In this section I try to find which of 9 crystals of space group P3m1 has an effective electron mass of 0.34 mₑ to within 0.01 mₑ, calculating the effective electron mass of one candidate after another with LDA in Elk 10.4.9. The geometries were not relaxed as part of these calculations, but had been relaxed beforehand with PBE+D3(BJ). From earlier calculations, the band gap is available for every candidate, as shown in the following table.

```
candidate   band gap (eV)
HfAsI               1.112
HfSn3Se6S2          0.428
Cd2BrCl3            2.572
WMoTeS3             0.428
Ag4I3Cl             0.858
Mg2BrCl3            4.239
Li2CuBr2Cl          2.085
ZrPI                1.321
TiPI                0.590
```

Previous results for crystals of space group P3m1 reveal a tendency for a larger band gap to accompany a smaller effective electron mass, and the candidates were chosen with this in mind. I started with TiPI, and its effective electron mass comes out as 0.76 mₑ. Since the result is too high, I chose a crystal with a larger band gap next, namely Cd2BrCl3 (2.572 eV), and it gives 0.32 mₑ. A straight line through the last two results puts the target at a band gap of about 2.482 eV. Of the remaining candidates, Li2CuBr2Cl comes closest with 2.085 eV, and it gives 0.35 mₑ. This meets the target of 0.34 mₑ within the tolerance, so the search ends with this crystal after three runs.